Reaching a target volume per atom in Si (Ia-3) by adjusting the share of Si replaced by Ge

For Si (Ia-3), the aim is a volume per atom of 19.61 Å³, within 0.20 Å³. The share of Si replaced by Ge is varied, and each setting is calculated with PBE in GPAW 26.7.0. No settings other than 0, 12.5, 50, 87.5 and 100 % can be run.

Starting at 50 %, the calculation returns 20.13 Å³. The target lies below this value. A second run at 12.5 % is needed to see which way the value moves. It returns 18.89 Å³. No available setting meets the target of 19.61 Å³. The results for 12.5 % and 50 % lie on either side of it. 50 % comes closest, at 20.13 Å³. Linear interpolation places the target near 34 %.